Target ionisation energy among films with (11-20) faces that contain tin

The task is to find, among 10 films with (11-20) faces that contain tin, a crystal with an ionisation energy of 4.930 eV, within 0.020 eV. Candidates are calculated one at a time with PBEsol in VASP. Previously calculated values of band gap are as follows.

| candidate | crystal structure | film | band gap (eV) |
|---|---|---|---|
| GeSn2Te2S(11-20) | P3m1 | 6.3 Å | 0.3 |
| Si3Sn(11-20) | R3m | 6.1 Å, H-capped | 1.4 |
| SiGe2Sn(11-20) | R3m | 4.1 Å, H-capped | 1.8 |
| CdSnO3(11-20) | R-3 | 11.0 Å | 1.1 |
| SnC(11-20) | P3m1 | 3.5 Å | 0.2 |
| SiSn(11-20) | P3m1 | 6.4 Å, H-capped | 1.4 |
| ZnSnSb2(11-20) | R3m | 4.4 Å | 0.5 |
| GeSnTeSe(11-20) | R3m | 8.3 Å | 0.6 |
| Ge3Sn(11-20) | R3m | 4.2 Å, H-capped | 1.6 |
| GeSn(11-20) | R-3m | 4.3 Å, H-capped | 1.4 |

The choice of candidates follows a trend seen in earlier results for films with (11-20) faces that contain tin, where a larger band gap mostly goes with a higher ionisation energy.

1. First, Ge3Sn(11-20) is calculated. Its ionisation energy is 4.898 eV.
2. Since the value falls short of the target, a crystal with a larger band gap is chosen next. This is SiGe2Sn(11-20), at 1.8 eV, which gives 4.948 eV.

This matches the target within the tolerance, so this crystal is the one sought.